# Selection of a crystal with a prescribed maximum zone-centre phonon frequency without LO shift from crystals of the NiAs type

The question considered is which of 11 crystals of the NiAs type reaches a maximum zone-centre phonon frequency without LO shift of 212.26 cm⁻¹, with a tolerance of 9.00 cm⁻¹. The maximum zone-centre phonon frequency without LO shift is computed candidate by candidate, with PBEsol in Quantum ESPRESSO 7.5.

Values of bulk modulus from earlier calculations are available for all candidates and are shown here.

```
candidate  bulk modulus (GPa)
MgTe                     49.1
PdTe                    117.2
NiAs                    156.3
NiSb                    130.1
CdS                      82.7
ZnSe                     83.3
AlN                     251.3
VAs                     158.7
VP                      186.7
NiTe                    120.6
PdSb                    121.5
```

For crystals of the NiAs type, earlier results indicate that bulk modulus and maximum zone-centre phonon frequency without LO shift mostly rise together. Candidates with a higher bulk modulus are therefore expected to have a higher maximum zone-centre phonon frequency without LO shift.

For VAs, the first crystal calculated, the maximum zone-centre phonon frequency without LO shift is 310.38 cm⁻¹. To bring the result down, a crystal with a lower bulk modulus is chosen, namely NiSb at 130.1 GPa, and it yields 266.72 cm⁻¹. A linear estimate from the last two results places the target near a bulk modulus of 94.4 GPa. The closest remaining candidate is ZnSe, at 83.3 GPa, which yields 191.62 cm⁻¹. Too low, so the search moves to a higher bulk modulus. PdTe, with 117.2 GPa, gives 186.34 cm⁻¹. PdTe moved the result away from the target, showing that the bulk modulus is not all that matters. Since the result is below target, PdSb is chosen for its higher bulk modulus of 121.5 GPa. It gives 206.06 cm⁻¹. This crystal is the one that was sought, and the search ends here.